# Finding the biaxial strain in the (0001) plane at which LaLuSO2 (P3m1) reaches a target minimum direct gap

The question: at which biaxial strain in the (0001) plane does the minimum direct gap of LaLuSO2 (P3m1) reach 2.81 eV, within 0.01 eV? We answer it with PBE calculations in VASP 6.6.1. Only -1.5, -0.75, 0, +0.75 and +1.5 % can be used as settings.

Starting at 0 % gives 2.77 eV.

The result lies below the target. To see which way to move, we run at -1.5 %. The value there is 2.81 eV.

The result lies within the tolerance, so the search is over.